## Exercise: a search through crystals of space group P2_1/m that contain oxygen for a chosen band gap

Which of 8 crystals of space group P2_1/m that contain oxygen has a band gap of 0.777 eV, within 0.100 eV? We calculate the band gap with PBEsol in VASP, one candidate at a time. From earlier calculations we already know the mean nearest-neighbour distance of every candidate. Here they are:

```
candidate	mean nearest-neighbour distance (Å)
PbTeO3	2.024
Rb2AgPO4	1.966
KClO3	1.757
ZrSiO4	1.740
ZnSnO2	2.043
BaTiO3	1.972
Na2SiSnCO7	1.656
CrCdO2	1.986
```

We pick candidates with one trend in mind. In earlier results for crystals of space group P2_1/m that contain oxygen, a larger mean nearest-neighbour distance mostly came with a smaller band gap. The first candidate is Rb2AgPO4, and its band gap comes out as 2.147 eV. The result is above the target. We therefore pick a crystal with a larger mean nearest-neighbour distance, PbTeO3 (2.024 Å), and get 2.148 eV. The result for PbTeO3 moved away from the target, against the rule of thumb. So the mean nearest-neighbour distance is not all that counts. We continue the search. Since we are above the target, we move to a larger mean nearest-neighbour distance and try ZnSnO2, with a mean nearest-neighbour distance of 2.043 Å. This gives 0.846 eV. That meets the target of 0.777 eV within the tolerance, so this is the crystal we wanted.